## Adjusting the strain along [001] under uniaxial stress to obtain the required uniaxial stress in Ni3PdSi4 (Pm)

The question addressed here is which strain along [001] under uniaxial stress gives Ni3PdSi4 (Pm) a uniaxial stress of 1.214 GPa, to within 0.200 GPa. Runs are carried out with PBEsol in VASP. It should be borne in mind that the workflow permits runs at -2, -1, +1 and +2 % alone.

The first run, at +2 %, gives 1.835 GPa. The value so far is too high. Since more stretching needs more tensile stress, the next setting lies on the side this indicates, and -1 % gives -1.515 GPa. A straight line through the last two runs reaches the target at about +1.4 %. The nearest available setting is +1 %, which gives 1.262 GPa. The target is reached to within tolerance, and the search ends.

A summary of the runs, in the order in which they were undertaken, is given in the following table.

| strain (%) | uniaxial stress (GPa) |
|---|---|
| 2 | 1.835 |
| -1 | -1.515 |
| 1 | 1.262 |